The effective electron mass of H4SeC7 (Pbca) depends on the pressure. The setting at which it reaches 1.739 mₑ, within 0.060 mₑ, is located here by calculations with r2SCAN+D3(BJ) in the unnamed code. Calculations can be performed only at the following settings: 0, 1, 2 and 4 GPa.

The initial run is made at 1 GPa. It gives 2.016 mₑ. As the result is too high and its dependence on the setting is not yet known, a second run is carried out at 2 GPa. The value obtained is 1.729 mₑ. With 1.729 mₑ at 2 GPa, the target is met after two runs. Exactly 1.739 mₑ would, on interpolation between the runs, correspond to a setting of about 1.97 GPa.